## Adjusting the pressure to set the band gap of CdPbS2 (P3m1)

The question here is which pressure brings the band gap of CdPbS2 (P3m1) to 1.282 eV within 0.007 eV, and we address it with rSCAN in GPAW. All structures had previously been relaxed with r2SCAN, a different method from the one used for the properties. Because the runs could be performed only at 0, 0.5, 1 and 2 GPa, the search for the wanted value is restricted to these settings.

We begin at 0 GPa, which yields 1.423 eV. With the first run at a limit of the range and its value too high, the search could move in one direction only. It turned next to 1 GPa, and the result was 1.353 eV. Following a linear estimate of about 2.01 GPa from the last two runs, we take the closest available setting, 2 GPa, which gives 1.281 eV. This meets the target of 1.282 eV within the tolerance, and the search stops.